Selecting from crystals of space group I-4m2 by longitudinal speed of sound

We look for a crystal among 11 crystals of space group I-4m2 with a longitudinal speed of sound of 4.532 km/s, to within 0.100 km/s. Each candidate is calculated separately, using PBEsol in VASP 6.6.1.

Each candidate's mean atomic mass is known in advance. The values are:

```
candidate   mean atomic mass (u)
AlIn2P3                    58.26
Al2BSbAs2                  56.06
In3SbP2                    88.03
AlIn4As5                   86.09
YScIn2N4                   52.44
Zn3Be2Se4S                 56.21
Ga3As2N                    62.17
AlIn4Sb5                  109.51
Zn2CdO3                    48.53
YSc2InN4                   43.71
AlIn4P5                    64.11
```

In earlier results for crystals of space group I-4m2, the longitudinal speed of sound has mostly been lower where the mean atomic mass is higher, so the mean atomic mass serves as a guide for picking candidates.

Our first calculation, for Ga3As2N, gives a longitudinal speed of sound of 5.233 km/s. The target lies below this result, so the search continues with AlIn4P5, which has a higher mean atomic mass of 64.11 u. It yields 5.163 km/s. Too high, so we choose a higher mean atomic mass. The next candidate is AlIn4As5 (86.09 u), which gives 4.259 km/s. At this point the search has run out of useful candidates. Based on what we have computed and on the rule we followed, the wanted crystal should have its mean atomic mass somewhere between 64.11 u and 86.09 u. None of the remaining candidates does. The closest we came was AlIn4As5, with 4.259 km/s.